**Selecting among crystals that contain phosphorus by density**

The search covers 16 crystals that contain phosphorus, looking for a density of 15.7 g/cm³ with a tolerance of 0.2 g/cm³. Each candidate is calculated separately with PBE in VASP.

The table gives the known mean atomic mass of every candidate.

\begin{tabular}{lr}
\hline
candidate & mean atomic mass (u) \\
\hline
RuP (Pnma) & 66.0 \\
GaInP2 (Immm) & 61.6 \\
Al4B3P (P1) & 21.4 \\
BP2 (P4\_2) & 24.3 \\
Ca3P (Cu3Au type) & 37.8 \\
BP (Pmmm) & 20.9 \\
ErGaP2 (P-4m2) & 74.7 \\
RuP2 (Pnnm) & 54.3 \\
BaNa2MnP2O8 (P-3m1) & 30.6 \\
AlB3P4 (I4/mmm) & 22.9 \\
Al4B3P (P-6m2) & 21.4 \\
GaAgP (P4/nmm) & 69.5 \\
Ir2P (antifluorite) & 138.5 \\
Sc3BP2 (R-3m) & 34.6 \\
Al3TlP4 (Cm) & 51.2 \\
Hg3P2 (Pmmm) & 132.7 \\
\hline
\end{tabular}

Among crystals that contain phosphorus, a higher mean atomic mass mostly goes with a higher density, according to earlier results. The search uses this trend to pick the next candidate. First, Hg3P2 is calculated, giving a density of 7.0 g/cm³. A value that is too low calls for a higher mean atomic mass, so Ir2P, whose mean atomic mass is 138.5 u, is calculated next, giving 15.8 g/cm³. The search therefore ends here, with this crystal as the one sought.